Crystals that contain scandium with a given density of states near the Fermi level

Which of 12 crystals that contain scandium has a density of states near the Fermi level of 0.175 states/eV per atom, within 0.030 states/eV per atom? The density of states near the Fermi level is calculated for one candidate at a time with PBEsol in VASP 6.6.1.

From earlier calculations, the candidates have the following mean nearest-neighbour distances.

| candidate | structure | mean nearest-neighbour distance (Å) |
|---|---|---|
| ScIr3 | Cu3Au type | 2.757 |
| Sc2ZrAs2Se2 | Pmmm | 2.669 |
| YScAl2As4 | I4/mmm | 2.712 |
| Sc2ZrNbAg4 | Pmm2 | 2.883 |
| CsSc2P2 | I4/mmm | 2.859 |
| Sc3BBi | Pm-3m | 2.507 |
| ScTiO3 | cubic perovskite | 2.057 |
| YScBN3 | I4mm | 1.663 |
| Sc2CuSnN4 | P-6m2 | 2.061 |
| ScH2 | fluorite | 2.047 |
| ScAs | rock salt | 2.708 |
| ScInAg2 | Heusler | 2.892 |

Among crystals that contain scandium, a larger mean nearest-neighbour distance has mostly gone with a higher density of states near the Fermi level in earlier results. The choice of candidates follows this rule.

Calculation begins with CsSc2P2, whose density of states near the Fermi level is 0.650 states/eV per atom. The value is too high. ScTiO3 is calculated next, because its mean nearest-neighbour distance of 2.057 Å is smaller. The result is 0.528 states/eV per atom. To lower the result, YScBN3, with a smaller mean nearest-neighbour distance of 1.663 Å, is calculated next: 0.048 states/eV per atom. Too low, so the search turns to a larger mean nearest-neighbour distance, choosing ScH2 (2.047 Å), which gives 0.234 states/eV per atom. The results so far and the search rule place the sought crystal at a mean nearest-neighbour distance between 1.663 Å and 2.047 Å, but none of the remaining candidates falls in this range. The closest result, 0.234 states/eV per atom, was obtained for ScH2.